Which of these 11 crystals of three elements has a Debye temperature of 732.3 K, within 20.0 K? The Debye temperature is calculated with r2SCAN in the unnamed plane-wave code, one candidate at a time.

The table below gives the known mean atomic mass of each candidate.

```json
[
  {"candidate": "TaAgO3", "structure": "R-3c", "mean atomic mass (u)": 67},
  {"candidate": "NaNbO3", "structure": "cubic perovskite", "mean atomic mass (u)": 33},
  {"candidate": "CdSnO3", "structure": "R3c", "mean atomic mass (u)": 56},
  {"candidate": "ZnWN2", "structure": "P6_3/mmc", "mean atomic mass (u)": 69},
  {"candidate": "AgSi2P3", "structure": "Cm", "mean atomic mass (u)": 43},
  {"candidate": "In2AsP", "structure": "P3m1", "mean atomic mass (u)": 84},
  {"candidate": "Li2TiAl", "structure": "Heusler", "mean atomic mass (u)": 22},
  {"candidate": "Sc2AlN3", "structure": "Immm", "mean atomic mass (u)": 26},
  {"candidate": "In4As3P", "structure": "P-43m", "mean atomic mass (u)": 89},
  {"candidate": "GaIn2As3", "structure": "P3m1", "mean atomic mass (u)": 87},
  {"candidate": "Ag4Br3Cl", "structure": "P-43m", "mean atomic mass (u)": 88}
]
```

For crystals of three elements, earlier results point to a rule: a higher mean atomic mass usually means a lower Debye temperature. That guides the choice of candidates.

We start with CdSnO3, which gives 468.7 K. Since that is too low, we pick Sc2AlN3, whose mean atomic mass is lower at 26 u. Its result is 936.4 K. Going by a linear estimate through the last two results, the target needs a mean atomic mass of about 39 u. Next is AgSi2P3, closest at 43 u, which gives 435.8 K. A straight line through the last two results puts the target at a mean atomic mass of about 33 u. Of the crystals left, NaNbO3 comes nearest (33 u) and gives 722.3 K. That fits, so the search stops with this crystal.